# Dependence of the volume per atom of TiCo3 (Cu3Au type) on biaxial strain in the (110) plane

The biaxial strain in the (110) plane at which the volume per atom of TiCo3 (Cu3Au type) reaches 10.92 Å³, within 0.05 Å³, is sought by calculations with PBEsol in GPAW. Runs are restricted to -3, -1.5, 0, +1.5 and +3 %.

The first run, at 0 %, gives 11.24 Å³.
The value obtained so far is too high. Since stretching a crystal usually gives it more volume, -1.5 % was run next, and 10.90 Å³ was obtained.
The tolerance is met, and the search is concluded after two runs.
Interpolated between the calculated points, the setting for exactly 10.92 Å³ is about -1.41 %.